This section determines the strain along [1-100] under uniaxial stress that brings the mean nearest-neighbour distance of Mn3Ge (P6_3/mmc) to 2.469 Å within 0.001 Å. The calculations use PBEsol in Quantum ESPRESSO 7.5. We can run the calculation only at 0, +0.8, +1.6 and +2.4 %.

We start the search at 0 %, which gives 2.480 Å.

An extreme setting starts the search, and its result exceeds the target. This leaves candidates on one side only. Among them, +1.6 % comes next and gives 2.469 Å.

The value falls within the tolerance, which concludes the search.